I tried to identify which of 13 crystals that contain nickel has a volume per atom matching 15.112 Å³ within 0.200 Å³. For this I ran MACE-MPA-0 calculations in MACE, one candidate at a time. The candidates and their known mean atomic mass are given in the following table.

```
candidate,mean atomic mass (u)
Ni2SeS (R-3m),57.1
TaAlNiAg (F-43m),93.6
NiPt3Si3Ge (Pm),100.1
NiPdGe (P6_3/mmc),79.2
Co2NiB (Pnma),46.8
Ni6Pd2Si7Ge (Pm),52.1
ZnNiO2 (R-3m),39.0
AlNiCuRh (F-43m),63.0
Zr2Ni2SiGe3 (Pm),68.2
NiPdGe (Amm2),79.2
NiPdSi4 (P4/mmm),46.2
MgTi4NiO8 (F-43m),28.7
La2TiNiO6 (Fm-3m),48.0
```

I chose the next candidate based on earlier results for crystals that contain nickel, where a higher mean atomic mass usually comes with a larger volume per atom.

My first calculation was for AlNiCuRh, with a result of 12.727 Å³. Because the result was too low, I looked for a higher mean atomic mass and chose TaAlNiAg at 93.6 u. I got 15.207 Å³. I took this crystal as the answer, having made two runs.